**Tuning the volume per atom of ZnSe (wurtzite) by share of Zn replaced by Hg**

The question for this entry: at which share of Zn replaced by Hg does the volume per atom of ZnSe (wurtzite) reach 25.343 Å³, within 0.300 Å³? We answer it with r2SCAN calculations in VASP. Only 0, 25, 50, 75 and 100 % are available as settings for a run.

At 75 % the result is 27.803 Å³. Too high, but one point says nothing about the direction. A second run at 25 % gives 24.357 Å³. Drawing a straight line through the last two points puts the target near 39 %. So we go to 50 %, which gives 26.009 Å³. Between the neighbouring settings 25 % and 50 % the result passes through 25.343 Å³, but neither run lands within the tolerance. The nearest is 50 % with 26.009 Å³. A straight line between the two results puts the crossing at about 40 %. No setting is found.